## Picking from sheets that contain antimony by effective electron mass

The question now is which of 12 sheets that contain antimony has an effective electron mass of 0.33 mₑ, to within 0.03 mₑ. I calculate the effective electron mass with r2SCAN+D3(BJ) in VASP 6.6.1, one candidate at a time.

For each candidate the band gap is already available from earlier calculations. I list them here.

| candidate | form | band gap (eV) |
|---|---|---|
| Sb4Se3S3 | single layer | 1.30 |
| Bi2Sb2Te5S | 2 layers | 0.67 |
| BiSbS3 | 2 layers | 1.20 |
| Sb2S2O | 2 layers | 1.87 |
| BiSb5Te7Se2 | single layer | 0.83 |
| BiSb3Te2Se4 | single layer | 1.13 |
| Ge3Sb2O9 | 2 layers | 3.91 |
| SbI3 | 2 layers | 2.37 |
| BiSbS2I2 | 2 layers | 1.94 |
| BiSb3Te4Se2 | single layer | 0.90 |
| Sb4Te5Se | single layer | 0.76 |
| InSbS | 2 layers | 1.80 |

Among sheets that contain antimony, a larger band gap has mostly gone with a larger effective electron mass in earlier results, so I let that steer the search.

For BiSb3Te2Se4, the first candidate, I find 0.12 mₑ.

The result is too low. The next candidate should have a larger band gap, so I take Sb4Se3S3, with 1.30 eV, and obtain 0.25 mₑ.

That is too low, so I turn to a crystal with a larger band gap: InSbS, at 1.80 eV. It gives 0.22 mₑ.

This goes against the rule of thumb: InSbS takes me further from the target. So the band gap is not the whole story, and I keep going. Since the value lies below the target, I choose a crystal with a larger band gap. This is BiSbS2I2 (1.94 eV), which gives 0.34 mₑ.

This is close enough to the target of 0.33 mₑ, so I stop here with this crystal after four runs.